# Selecting from films with (110) faces by ionisation energy

Which of 14 films with (110) faces has an ionisation energy of 3.9 eV, within 0.1 eV? We answer this by calculating the ionisation energy with r2SCAN in VASP, one candidate after the other.

The table below lists the band gap of every candidate, as known from earlier calculations.

| candidate | crystal structure | film | band gap (eV) |
|---|---|---|---|
| Cs2SiF6(110) | Fm-3m | 12.5 Å | 7.5 |
| Cs2YAgF6(110) | Fm-3m | 10.0 Å | 3.0 |
| CdSe(110) | zinc blende | 10.9 Å | 1.6 |
| AgGaS2(110) | I-42d | 18.0 Å | 1.9 |
| ZrHfO4(110) | I4_1/a | 5.4 Å | 3.3 |
| TiO2(110) | P4_2/mnm | 16.2 Å | 2.0 |
| SnS2(110) | I-42d | 6.1 Å | 1.4 |
| ScNiSb(110) | half-Heusler | 4.3 Å | 0.5 |
| Al7As5P2(110) | – | 14 Å, P at the surface | 1.2 |
| NbBiO4(110) | Cmc2_1 | 3.8 Å | 3.4 |
| MgO(110) | zinc blende | 21.2 Å | 3.6 |
| SnSe(110) | rock salt | 8.4 Å | 1.0 |
| InAs(110) | zinc blende | 6.5 Å | 0.7 |
| SiGe(110) | Imm2 | 10.3 Å, H-capped | 1.0 |

In earlier results for films with (110) faces, the ionisation energy has mostly been higher where the band gap is larger, so the band gap serves as a guide for picking candidates.

The search begins with AgGaS2(110), whose ionisation energy is 6.2 eV. That is too high, so the next candidate has a smaller band gap: ScNiSb(110), with 0.5 eV. It gives 3.9 eV. This crystal therefore meets the target of 3.9 eV, and the search is complete after two runs.